Search over strain along [010] under uniaxial stress for a specified density of NiPtGe2 (Pmc2_1)

This entry records a search for the strain along [010] under uniaxial stress at which NiPtGe2 (Pmc2_1) has a density of 11.36 g/cm³, to within 0.01 g/cm³. All runs use PBEsol in VASP 6.6.1. The accessible settings are limited to -2.4, -1.2, 0, +1.2 and +2.4 %, and the answer is therefore confined to these values.

The series began at 0 %, with a result of 11.31 g/cm³.

Given that stretching a crystal usually lowers its density, a value that is too low indicates on which side the next setting should lie. Accordingly, -1.2 % was chosen and gave 11.36 g/cm³. The result agrees with the target of 11.36 g/cm³ within the tolerance, so no further runs are needed. The search took two runs.